# Looking for the share of In replaced by Hg that gives In5Sb2As3 (Cm) the wanted lattice parameter c

Goal for In5Sb2As3 (Cm): find the share of In replaced by Hg at which its lattice parameter c reaches 11.031 Å, within 0.002 Å. We calculate this with SevenNet-l3i5 in SevenNet 0.13.0. The available settings are limited to 0, 6.67, 10 and 20 %, and the answer must be sought among these.

At 20 % the first run comes out at 11.019 Å. Since the first run already used an extreme setting and its value was too low, the search can only move one way. 6.67 % is next and gives 11.038 Å.

A straight line through the last two runs hits the target at about 11.6 %. The nearest available setting is 10 %, which gives 11.031 Å. That matches 11.031 Å within the tolerance. Search finished.